Target: a minimum direct gap of 2.37 eV for ZnAlPS (R3m), within 0.01 eV. Setting varied: thickness of a film with (11-20) faces. Method: r2SCAN in the unnamed code. The data set covers 5.7, 9.6, 13.4 and 17.2 Å and no other settings.

The first run, at 9.6 Å, gives 2.34 eV.
This is below the target, and the direction is not yet known. The next run is at 5.7 Å and gives 1.49 eV.
Wrong direction. A run at 13.4 Å, on the other side, gives 2.37 eV.
This is within the tolerance. The search ends here.